The aim is a mean nearest-neighbour distance of 1.879 Å for SiC (R3m), within 0.001 Å, by changing the pressure. Each setting was calculated with r2SCAN, using VASP. One thing to be aware of is that the setting cannot be varied freely. Runs are possible at 0, 2, 4, 6 and 8 GPa and at no other values.

Starting at 0 GPa, the value is 1.885 Å. The current result is too high, and pressure usually brings the atoms closer together. Putting those two together, the next setting to try was 2 GPa. It gave 1.879 Å. That is close enough to 1.879 Å, so no further runs were needed.